### Matching a desired density within a set of crystals of space group Cm that contain tellurium

Which of 12 crystals of space group Cm that contain tellurium has a density of 7.050 g/cm³, within 0.070 g/cm³? To find out, we calculate the density of one candidate after another with rev-vdW-DF2 in VASP 6.6.1.

For all candidates, the mean atomic mass is known in advance. The values are as follows.

```
candidate      mean atomic mass (u)
Sc4Te5Se                         90
GaSb3Te2Se3S                     96
GaBi2SbTe6                      138
W3MoTe4Se4                      123
ZrHf2Te5S                       124
Sn2BiSb3Te8                     131
GeBiSbTe4                       131
Sn4SbAs3Te8S2                   106
Sb4Te5Se                        120
NbWTe2S2                         99
GeSnSb4Te5S3                    101
Sn8Te5S3                        105
```

Among crystals of space group Cm that contain tellurium, a higher mean atomic mass has mostly gone together with a higher density in earlier results. The search uses this as a guide.

1. For Sc4Te5Se, the first crystal calculated, the result is 5.285 g/cm³.
2. To bring the value up, we go to a higher mean atomic mass. The candidate Sb4Te5Se, at 120 u, gives 6.331 g/cm³.
3. That is below the target, so we choose Sn2BiSb3Te8, whose mean atomic mass of 131 u is higher. It gives 6.588 g/cm³.
4. The result lies below the target. We therefore move to a higher mean atomic mass and calculate GaBi2SbTe6 (138 u), which yields 7.014 g/cm³.

It matches the target of 7.050 g/cm³ within the tolerance, and the search stops after four runs.